### Finding the share of Cl replaced by Br that gives MgCl2 (single layer) the electron affinity we want

For MgCl2 (single layer), we look for the share of Cl replaced by Br that brings the electron affinity to 1.90 eV, within 0.02 eV. Each run uses r2SCAN+D3(BJ) in GPAW. The geometry comes from another method: we relax each crystal structure with PBEsol before computing anything else. Here the calculations cover 0, 16.7, 66.7, 83.3 and 100 % and no other settings.

We start at 0 % and get 1.54 eV. Starting at an end of the range, we get a value that is too low. That leaves one direction to search in. 66.7 % comes next and gives 1.78 eV. Good direction, too short a step. We go further, to 83.3 %, and get 1.82 eV. That step goes the right way but not far enough, so we push on to 100 %, which gives 1.89 eV. That is within the tolerance, so we stop here after four runs.